This page records a search among 10 crystals of space group R-3m that contain silicon for a density of 7.05 g/cm³ (tolerance 0.20 g/cm³). Calculations were done one by one with PBE in SIESTA. This table gives the mean atomic mass of each candidate, known before the search.

| candidate | mean atomic mass (u) |
|---|---|
| TiSi3O8 | 21.7 |
| NiRuSi4 | 45.4 |
| NiPdSi4 | 46.2 |
| CoCuSi4 | 39.1 |
| IrRuSi4 | 67.6 |
| TiSiN2 | 26.0 |
| CaSi2 | 32.1 |
| NiIr3Si8 | 71.7 |
| MgSiAs2 | 50.6 |
| CoPtSi4 | 61.1 |

The choice follows a trend seen earlier among crystals of space group R-3m that contain silicon, where a higher mean atomic mass mostly goes with a higher density.

1. For MgSiAs2, the first one I calculated, the density is 4.28 g/cm³.
2. Since the result is below the target, I picked IrRuSi4, with a higher mean atomic mass of 67.6 u. Its result is 7.24 g/cm³.

This is the crystal I was looking for, so the search ends here.